An elastic constant C44 target and a screen of crystals of space group P3m1 that contain selenium

Among 11 crystals of space group P3m1 that contain selenium, which one reaches an elastic constant C44 of 11 GPa, within 1 GPa? Candidates are calculated one by one with PBEsol in the unnamed code.

Earlier calculations give the volume per atom of every candidate, listed below.

```
candidate    volume per atom (Å³)
Cd6SeS5                     25.25
Zn6Te3Se2S                  24.56
Cd4SeS3                     25.52
Ge3TeSeS                    22.38
Cd5HgTe4Se2                 32.17
ZnHgTeSe                    28.24
Mg3TeSeS                    27.09
Zn2Cd4SeS5                  23.32
Mg6Se5S                     25.52
MgZn3Se4                    23.26
Zn3HgTe2Se2                 26.63
```

Among crystals of space group P3m1 that contain selenium, a larger volume per atom mostly goes with a lower elastic constant C44, at least in earlier results. That is a useful guide here. A first run on Cd6SeS5 yields 15 GPa. With the last result too high, Mg3TeSeS follows (volume per atom 27.09 Å³, which is larger), and it gives 11 GPa. Close enough: this is the crystal that was wanted.